The aim is to find the biaxial strain in the (0001) plane at which the density of LaYAl2O6 (R32) reaches 6.22 g/cm³, within 0.02 g/cm³. Calculations with PBEsol in VASP are used. Calculations are available only at -2.4, -1.2, 0, +1.2 and +2.4 %.

A first run at 0 % gives 6.00 g/cm³. Because stretching a crystal usually lowers its density, a value that is too low points to the next setting, -2.4 %. It gives 6.22 g/cm³. The result is within tolerance, which ends the search after two runs.